For GdScO3 (P-3m1), the goal is a density of 5.890 g/cm³, with a tolerance of 0.040 g/cm³. The setting to vary is the share of Gd replaced by In, and each run is a PBE calculation in the unnamed plane-wave code. The available runs cover 0, 25, 50, 75 and 100 % and nothing in between.

We start at 100 % and obtain 5.683 g/cm³. With the first run at an extreme setting already falling short, the search can move in one direction only. It continues with 50 % and obtains 6.119 g/cm³. A straight line through the last two runs reaches the target at about 76 %. The nearest available setting is 75 %, which gives 5.911 g/cm³. At 75 %, with 5.911 g/cm³, the target of 5.890 g/cm³ is met. The search took three runs.